# Finding the strain along [010] under uniaxial stress at which HfTa2NbO8 (Imm2) reaches a given density

The task is to determine at which strain along [010] under uniaxial stress the density of HfTa2NbO8 (Imm2) comes to 9.01 g/cm³ within 0.01 g/cm³. Each run is a PBEsol calculation in SIESTA 5.4.2. We are restricted to the settings -3, -2, -1 and 0 %, and no other runs can be performed.

Starting at 0 %, we find 8.87 g/cm³.

At this stage the value is too low. It is known that stretching a crystal usually lowers its density, and so the setting −1 % should bring the value closer to the target. The run gives 8.92 g/cm³.

A linear estimate from the last two points puts the target at roughly −2.8 %, so the next run is at −3 %, the nearest setting we can use. It yields 9.01 g/cm³.

The result is within the tolerance of the target, so we stop here, having made three runs.

For reference, every run from this exercise is collected in the following table in the order it was carried out.

| strain (%) | density (g/cm³) |
|---|---|
| 0 | 8.87 |
| −1 | 8.92 |
| −3 | 9.01 |